Biaxial strain in the (001) plane as a means of setting the volume per atom of GaIn2Cu3Se6 (P-4m2)

The aim is to find the biaxial strain in the (001) plane at which GaIn2Cu3Se6 (P-4m2) has a volume per atom of 23.297 Å³, to within 0.020 Å³. Calculations were carried out with PBEsol in VASP. The setting may take the values -1, -0.5, 0, +0.5 and +1 % and no others.

A first calculation at 0 % gives a value of 23.259 Å³. The result up to this point is too low. Given that stretching a crystal usually gives it more volume, the setting +1 % is taken next, and it gives 23.418 Å³. Since the target falls between the values found at 0 % and +1 %, +0.5 % is chosen next. The result is 23.341 Å³. Neither 0 % nor +0.5 %, the two neighbouring settings whose results enclose 23.297 Å³, comes within the tolerance. The nearer result belongs to 0 % and amounts to 23.259 Å³. A linear estimate between the two points gives about +0.23 % for the target.